This entry searches 12 crystals of two elements for one with a volume per atom of 25.0 Å³, within 1.0 Å³. Each candidate is calculated in turn with SevenNet-l3i5+D3(BJ) in SevenNet. Each candidate's mean atomic mass is already available, as listed here.

```
candidate	mean atomic mass (u)
Si3N4 (P6_3/m)	20.0
Al4C3 (R-3m)	20.6
Se3Cl2 (P2_1/c)	61.6
CdBr2 (P-3m1)	90.7
Li3Sb (Fm-3m)	35.6
SnTe2 (I-42d)	124.6
InP (zinc blende)	72.9
Sb2S3 (R-3m)	67.9
SnO2 (rutile)	50.2
K3Bi (Fm-3m)	81.6
AlN (zinc blende)	20.5
In2S3 (R-3m)	65.2
```

In earlier results for crystals of two elements, the ones with a higher mean atomic mass mostly had a larger volume per atom as well. This serves as a guide for the search.

The first candidate is SnTe2, and its volume per atom comes out as 35.4 Å³. Too high. Moving to a lower mean atomic mass, the next choice is K3Bi (81.6 u), which yields 38.9 Å³. The result for K3Bi moved away from the target, against the rule of thumb, so the mean atomic mass is not all that counts. The search goes on. Since the result is above the target, a crystal with a lower mean atomic mass comes next. Li3Sb, at 35.6 u, gives 16.2 Å³. A linear estimate based on the last two results gives a mean atomic mass of about 53.4 u. Since SnO2 is nearest among those left, at 50.2 u, it is calculated next and gives 12.4 Å³. Against the rule of thumb, SnO2 ends up further from the target. Clearly the mean atomic mass is not the only thing that matters here, so the search continues. Since the result is below the target, a crystal with a higher mean atomic mass comes next. InP, at 72.9 u, gives 25.6 Å³. That matches 25.0 Å³ within the tolerance, so this crystal is the one sought, found after five runs.